## Finding the share of Pt replaced by Pd that gives CoCuPt2 (Pmmm) a chosen lattice parameter a

For CoCuPt2 (Pmmm), a lattice parameter a of 2.6675 Å is targeted, with a tolerance of 0.0005 Å. The share of Pt replaced by Pd is varied, and each setting is calculated with EAM in LAMMPS 22 Jul 2025. The available runs cover the settings 0, 6.25, 12.5 and 25 %. No other setting can be run.

A first calculation is made at 0 %. It yields 2.6569 Å. The first run was made at an extreme setting. Its result was too low. This left only the settings on one side as candidates. The next choice was 6.25 %, which gave 2.6595 Å. Following a straight line through the two latest results, the target should lie near 25.5 %. The run is made at 25 % and yields 2.6673 Å. The result meets the target of 2.6675 Å within the tolerance. No further run is needed, and the search ends after three runs.